The target is a minimum direct gap of 1.2 eV, with a tolerance of 0.1 eV. We compute candidates from 14 crystals that contain arsenic one after the other, using rVV10 in Quantum ESPRESSO.

The table below lists the mean nearest-neighbour distance of each candidate from earlier calculations.

| candidate | mean nearest-neighbour distance (Å) |
|---|---|
| Al2B2AsN3 (Pmm2) | 1.703 |
| MgHfAs2 (I-42d) | 2.628 |
| AlGa2As3 (P3m1) | 2.498 |
| AlAs (zinc blende) | 2.495 |
| AlAsO4 (I-4) | 1.736 |
| MgSiAs2 (I-42d) | 2.465 |
| PbAs2Te2S2 (R-3m) | 2.853 |
| SnAs2H22C16Br6F2 (P-1) | 1.398 |
| GaAsP2Te6 (R3) | 2.609 |
| AsH5C4SO4 (P-1) | 1.286 |
| AlAs (wurtzite) | 2.492 |
| PbAs2Te2O2 (R-3m) | 2.614 |
| GaAsP2Se6 (R3) | 2.390 |
| PbAs2Te2Se2 (R-3m) | 2.905 |

Among crystals that contain arsenic, a larger mean nearest-neighbour distance has mostly gone together with a smaller minimum direct gap in earlier results, and the search makes use of this.

We start with PbAs2Te2Se2. The calculation gives 0.2 eV.

The result lies below the target. We move to a smaller mean nearest-neighbour distance and choose GaAsP2Se6 (2.390 Å), which yields 0.8 eV.

Too low. Next comes Al2B2AsN3, with a smaller mean nearest-neighbour distance of 1.703 Å. We obtain 1.2 eV.

The value meets the target of 1.2 eV within the tolerance, so this crystal is the one we want.